We wanted to find the biaxial strain in the (001) plane at which PbS (rock salt) had a volume per atom of 27.784 Å³, give or take 0.050 Å³. For that we ran PBE in VASP 6.6.1. Only the settings 0, +0.75, +1.5 and +2.25 % are admissible for the calculations.

At 0 %, the starting point, the calculation gave 27.098 Å³.

At this point the value was too low. We knew that stretching a crystal usually gives it more volume, so we moved to +1.5 %, which gave 27.807 Å³.

So we had hit the target within the tolerance and stopped.

Between the runs, an interpolation put exactly 27.784 Å³ at roughly +1.451 %.